### Search among crystals of four elements by maximum zone-centre phonon frequency without LO shift

Using the unnamed code and r2SCAN, the maximum zone-centre phonon frequency without LO shift of 11 crystals of four elements is calculated one candidate at a time until a value of 318.31 cm⁻¹ within 20.00 cm⁻¹ is found.

The bulk modulus of each candidate is known from earlier calculations and is listed below.

\begin{tabular}{lrr}
\hline
candidate & structure & bulk modulus (GPa) \\
\hline
AlGa2InO6 & P-3m1 & 209.9 \\
Hf2TaC2N & P-3m1 & 282.6 \\
ScAl2GaN4 & P4/mmm & 240.6 \\
Na2SrCdSb2 & Pmc2\_1 & 31.6 \\
Ti2Mo2CN & I-4m2 & 195.4 \\
MgCd2Se2S & I-4m2 & 53.5 \\
Ga4SbAsP2 & Pm & 72.2 \\
Ca2SiGeO6 & Fm-3m & 224.3 \\
YAlInN3 & P3m1 & 195.4 \\
YSc3InN5 & I4mm & 193.0 \\
WMoSi2Ge2 & P4mm & 203.0 \\
\hline
\end{tabular}

Among crystals of four elements, a higher bulk modulus has mostly gone with a higher maximum zone-centre phonon frequency without LO shift in earlier results. The choice of candidate is guided by this.

A value of 738.68 cm⁻¹ is calculated for the first candidate, Ti2Mo2CN. As the last value lies above the target, MgCd2Se2S, with a lower bulk modulus of 53.5 GPa, follows. It yields 310.28 cm⁻¹. This result is close enough to 318.31 cm⁻¹, and the crystal is taken as the one sought. In total, two runs were made.